Longitudinal speed of sound screening of crystals of space group Pm-3m that contain sulfur against a target value

This section searches 13 crystals of space group Pm-3m that contain sulfur for one with a longitudinal speed of sound of 5.579 km/s within 0.100 km/s. Each candidate's longitudinal speed of sound is calculated in turn with PET-MAD-S 1.6, using UPET 0.3.1.

The search is guided by the mean atomic mass, which is already known for all candidates:

\begin{tabular}{lr}
\hline
candidate & mean atomic mass (u) \\
\hline
Ge4TeS3 & 64.29 \\
Lu4Se3S & 121.11 \\
Sr3CaS4 & 53.90 \\
Ge4Te3S & 88.17 \\
In4SeS3 & 79.30 \\
Lu4SeS3 & 109.38 \\
SnPb3SeS3 & 114.43 \\
BaSr3S4 & 66.05 \\
S & 32.06 \\
In4Se3S & 91.03 \\
Ca4SO3 & 30.05 \\
Na3SI & 45.59 \\
Ca4S3O & 34.06 \\
\hline
\end{tabular}

Earlier results for crystals of space group Pm-3m that contain sulfur show that those with a higher mean atomic mass mostly have a lower longitudinal speed of sound, and this guides the choice of candidates.

First to be calculated is In4SeS3, with a longitudinal speed of sound of 3.925 km/s.

Since the result is below the target, Ca4S3O is chosen next for its lower mean atomic mass of 34.06 u. Its result is 6.960 km/s.

Linear estimate from the last two results: mean atomic mass about 54.65 u. Closest remaining candidate: Sr3CaS4, at 53.90 u. Result: 5.530 km/s.

This is the crystal that was sought, and the search ends here.